Target: an effective hole mass of 0.824 mₑ for H3C4S2NO (P-1), within 0.010 mₑ, set by pressure. Runs use optB86b-vdW in VASP. Geometries come from a prior relaxation with HSE06+D3. Runs can be performed at 0, 0.5, 1 and 1.5 GPa and at no other setting.

Starting at 0 GPa gives 0.955 mₑ.

The first run used an extreme setting and gave a value that is too high, which leaves settings on one side only. The next is 0.5 GPa, giving 0.826 mₑ. The target 0.824 mₑ is met within the tolerance, which ends the search after two runs.